Calculations with BEEF-vdW in VASP 6.6.1 are used to find the strain along [010] under uniaxial stress at which TaNb2Al7Ni2 (Cm) attains a transverse strain of 0.64 %, to within 0.07 %. Runs can be carried out at -3, -1.5, +1.5 and +3 %, and at no other setting.

The first run, at +1.5 %, gives -0.33 %. The value obtained so far is too low. Since a crystal that is stretched in one direction usually shrinks across it, the next run uses -1.5 %, which gives 0.33 %. By a linear estimate through the last two points, the target lies at about -2.9 %. The next run therefore uses -3 % and gives 0.65 %. This value lies within the tolerance of the target, so the search stops here.